We look for the biaxial strain in the (001) plane that brings the band gap of Li6AsClO5 (F-43m) to 5.606 eV, within 0.008 eV, calculating each setting with HSE06@PBE in GPAW 26.7.0. These calculations start from structures that had already been relaxed with PBEsol. The settings available for the runs are 0, +0.75, +1.5 and +2.25 %, and no others.

The search opens with a run at 0 %, which gives 5.659 eV.
The value from the first run, made at the extreme setting, is too high. With only one direction left, we take +0.75 % next. The result is 5.621 eV.
This moved in the right direction, though not far enough. The next run is further on, at +1.5 %, and gives 5.581 eV.
Between the neighbouring settings +0.75 % and +1.5 % lies the target of 5.606 eV, and neither result is within the tolerance. The nearest is +0.75 %, at 5.621 eV. Linear interpolation between the two results places the target at roughly +1.03 %.